### Search for the isotropic strain at which Mg2Si (Fm-3m) reaches a given volume per atom

The search looks for the isotropic strain that brings the volume per atom of Mg2Si (Fm-3m) to 21.21 Å³ within 0.20 Å³, using r2SCAN calculations in the unnamed plane-wave code. The available settings are -0.74, 0, +3.99 and +5.93 %. Runs at other settings are not possible.

At -0.74 %, the first calculation gives 20.75 Å³. With the value too low, the search moves toward 0 % because a stretched lattice has more volume per atom. That run gives 21.22 Å³.

That is close enough to 21.21 Å³, and no further runs are made. Interpolation between the runs puts an exact 21.21 Å³ at about -0.016 %.